Which of 10 crystals of space group P3m1 has an electronic permittivity of 4.55, within 0.20? We calculate the electronic permittivity for one candidate at a time with PBEsol in Quantum ESPRESSO. Structure relaxation was done with PBE prior to the calculations listed here.

For each candidate, the minimum direct gap is known from earlier calculations. The table shows these values.

```
candidate	minimum direct gap (eV)
ScGaN2	2.15
SiC2	2.89
TiSiC2	1.31
ScAlN2	3.12
YScGaN3	1.77
LaYO3	4.36
ScBN2	2.04
ScInN2	1.34
Al3AsP2	2.25
ZnBeO2	2.08
```

The choice follows a trend seen in earlier results for crystals of space group P3m1. When the minimum direct gap is larger, the electronic permittivity is mostly lower.

Candidate 1 is TiSiC2, with a result of 12.88. The result is above the target. Next is LaYO3, whose minimum direct gap is larger, at 4.36 eV. It gives 4.66. The search is complete. This is the crystal it was looking for.